The question here is at which shear strain between [11-20] and [1-100] the minimum direct gap of BN (P6_3/mmc) reaches 5.079 eV, within 0.010 eV. We answer it with r2SCAN+rVV10 calculations in VASP 6.6.1. The available settings are limited to 0, +2.25, +4.5 and +6.75 %.

At 0 %, the first calculation yields 5.174 eV. The value from the first run, made at one end of the range of settings, is too high. The remaining candidates all lie on one side of it. Taking +2.25 % next, we get 5.108 eV. We are heading in the right direction, just not far enough yet. At +6.75 % the result is 5.003 eV. A straight line through the last two runs reaches the target at about +3.5 %. The nearest setting available is +4.5 %, which gives 5.055 eV. No setting reaches the target. The settings +2.25 % and +4.5 % are neighbours, and the target of 5.079 eV lies between their results, but neither result is within the tolerance. The closer one is +4.5 %, with 5.055 eV. A straight line between the two results would reach the target at about +3.5 %.

Here is a summary of all the runs above, kept in the order in which they were carried out.

```
strain (%)  minimum direct gap (eV)
0                             5.174
2.25                          5.108
6.75                          5.003
4.5                           5.055
```